This search looks for a Debye temperature of 554 K, within 7 K, among 8 crystals that contain zirconium. Each candidate is calculated in turn, using PBEsol in GPAW. For each candidate, the mean nearest-neighbour distance is known from earlier calculations. The table shows these values.

| candidate | structure | mean nearest-neighbour distance (Å) |
|---|---|---|
| ZrH2 | I4/mmm | 2.0609 |
| ZrAs | rock salt | 2.7004 |
| ZrWN | P3m1 | 2.1522 |
| Lu2Zr2O7 | Fd-3m | 2.1131 |
| ZrGeO4 | Cmmm | 1.9448 |
| Mg4ZrSnO8 | F-43m | 2.0024 |
| ZrHfO4 | R-3m | 2.1846 |
| ZrCd2 | cubic Laves | 2.9429 |

For crystals that contain zirconium, earlier results link the two properties. Those with a larger mean nearest-neighbour distance mostly have a lower Debye temperature. The next candidate is chosen on this basis.

First candidate: Lu2Zr2O7. Result: 494 K. This is too low. So a crystal with a smaller mean nearest-neighbour distance is next: Mg4ZrSnO8, with 2.0024 Å. It gives 556 K. This is the crystal the search looked for.